Which of 10 crystals that contain oxygen has a maximum atomic spin moment of 3.2 μB, within 0.1 μB? The maximum atomic spin moment is calculated for one candidate at a time, with LDA in GPAW. All structures were first relaxed with r2SCAN. The values were then calculated on these structures. The following table shows the density of states near the Fermi level for each candidate, taken from earlier calculations.

```json
[
  {"candidate": "Ba2TaFeO6", "structure": "P4/mmm", "DOS within 0.2 eV of the Fermi level (states/eV per atom)": 0.25},
  {"candidate": "SrRuO3", "structure": "cubic perovskite", "DOS within 0.2 eV of the Fermi level (states/eV per atom)": 0.83},
  {"candidate": "KLaRu2O6", "structure": "I-42m", "DOS within 0.2 eV of the Fermi level (states/eV per atom)": 0.73},
  {"candidate": "TiTaO4", "structure": "I-4m2", "DOS within 0.2 eV of the Fermi level (states/eV per atom)": 0.74},
  {"candidate": "TiNbO4", "structure": "I-4m2", "DOS within 0.2 eV of the Fermi level (states/eV per atom)": 0.74},
  {"candidate": "Ba2NbFeO6", "structure": "P4/mmm", "DOS within 0.2 eV of the Fermi level (states/eV per atom)": 0.27},
  {"candidate": "Sr2CrO4", "structure": "I4/mmm", "DOS within 0.2 eV of the Fermi level (states/eV per atom)": 0.39},
  {"candidate": "Ba2CoMoO6", "structure": "Fm-3m", "DOS within 0.2 eV of the Fermi level (states/eV per atom)": 0.44},
  {"candidate": "Sr2ZrRuO6", "structure": "P4/mmm", "DOS within 0.2 eV of the Fermi level (states/eV per atom)": 0.50},
  {"candidate": "VO2", "structure": "P4_2/mnm", "DOS within 0.2 eV of the Fermi level (states/eV per atom)": 0.61}
]
```

The search was guided by earlier results for crystals that contain oxygen. In these, the maximum atomic spin moment is mostly smaller where the density of states near the Fermi level is higher.

The search starts with Sr2ZrRuO6. The result is 0.0 μB. The value is too low. The search moves to a lower density of states near the Fermi level. Ba2TaFeO6, with 0.25 states/eV per atom, gives 3.3 μB. The crystal meets the condition. The search took two runs.